The question addressed here is which of 14 crystals that contain barium has a volume per atom of 28.103 Å³, within 0.700 Å³. The volume per atom is calculated with LDA in VASP 6.6.1, one candidate at a time.

The mean atomic mass of each candidate is already known and is listed below.

| candidate | mean atomic mass (u) |
|---|---|
| BaGeCO (P3m1) | 59.49 |
| BaMn2BiSb (P3m1) | 115.59 |
| BaSrO2 (R-3m) | 64.24 |
| BaMg14Ga (Amm2) | 34.21 |
| Ba6GeSnO2 (P4/mmm) | 104.73 |
| BaZr2PbO6 (Pmm2) | 62.30 |
| BaCaLi2H6 (Fm-3m) | 19.73 |
| Ba2ScTaO6 (P4/mmm) | 59.66 |
| Ba2ZrTaO6 (Fm-3m) | 64.28 |
| Ba2InSbSe5 (Cmc2_1) | 100.68 |
| BaSrPb2O6 (P4mm) | 73.53 |
| Ba2IrO4 (I4/mmm) | 75.84 |
| BaSrZrPbO6 (Pmmm) | 61.94 |
| Cs4BaNa7 (P-3m1) | 69.16 |

Among crystals that contain barium, a higher mean atomic mass has mostly gone with a larger volume per atom in earlier results, and the search makes use of this.

For BaSrO2, the first candidate, the calculated volume per atom is 18.414 Å³. The result lies below the target. Moving to a higher mean atomic mass, the next candidate is Ba2IrO4, at 75.84 u, and it gives 14.649 Å³. Against the rule of thumb, Ba2IrO4 lies further from the target than the previous candidate. The mean atomic mass alone therefore does not determine the result, and the search proceeds. As the value falls short of the target, the next candidate is chosen with a higher mean atomic mass. This is Ba6GeSnO2 (104.73 u), which yields 30.255 Å³. A straight line through the last two results puts the target at a mean atomic mass of about 100.75 u. Of the remaining candidates, Ba2InSbSe5 comes nearest (100.68 u), and it gives 28.569 Å³. This identifies the crystal sought, after four runs.